Take 10 crystals of space group R3m. We're looking for a c-axis phonon-limited resistivity at 300 K of 65 μΩ cm, to within 3 μΩ cm. We compute one candidate at a time, with r2SCAN in the unnamed plane-wave code.

Each candidate has a known Drude plasma energy from earlier calculations. They are listed below.

\begin{tabular}{lr}
\hline
candidate & Drude plasma energy (eV) \\
\hline
WMoC & 6.27 \\
Ti2AlN & 3.87 \\
Ti2AlC & 3.58 \\
Ta2AlC & 5.07 \\
Nb2AlC & 4.85 \\
HfTiCN & 6.17 \\
TaNbCN & 6.97 \\
ZrTaCN & 6.72 \\
Nb2GaC & 4.71 \\
Hf2InC & 3.99 \\
\hline
\end{tabular}

Here is a useful trend. Among crystals of space group R3m, when the Drude plasma energy is higher, the c-axis phonon-limited resistivity at 300 K is mostly lower. Earlier results show this. We follow it. First candidate: Ti2AlC. Result: 90 μΩ cm. Above target. Next is Nb2GaC, whose Drude plasma energy is higher, at 4.71 eV. We get 77 μΩ cm. That's above the target. We go for a higher Drude plasma energy: Ta2AlC, with 5.07 eV. Result: 58 μΩ cm. From the last two points, a straight line gives a Drude plasma energy of roughly 4.94 eV. Nb2AlC is closest among the rest, at 4.85 eV. We get 66 μΩ cm. This crystal fits. The search ends here.